**Searching crystals that contain selenium for a target minimum direct gap**

Among 9 crystals that contain selenium, we seek one whose minimum direct gap is 1.0 eV, to within 0.1 eV. Runs in VASP 6.6.1 with rev-vdW-DF2 give the minimum direct gap candidate by candidate. From earlier calculations, the candidates have the following volumes per atom:

```
candidate   structure  volume per atom (Å³)
SnPbSe2        Pmn2_1                 28.30
Sc4Te3Se3        C2/m                 27.09
SnPbSeS          Amm2                 26.52
PdPtSe2S2          Pc                 21.05
Zr2HfSe3S3       P3m1                 23.63
ZrSe2       CdI2 type                 25.13
Mg4SnTeSe4        R3m                 22.99
W2TeSe3        Pmn2_1                 21.86
WMo3Se8         P-6m2                 20.53
```

Earlier results on crystals that contain selenium guide the selection. Where the volume per atom is larger, the minimum direct gap is mostly smaller.

The first candidate is Zr2HfSe3S3, with a minimum direct gap of 1.2 eV. That is too high, so the next candidate has a larger volume per atom: ZrSe2, at 25.13 Å³. It gives 1.0 eV. The result matches the target of 1.0 eV within the tolerance. This is the crystal the search looks for.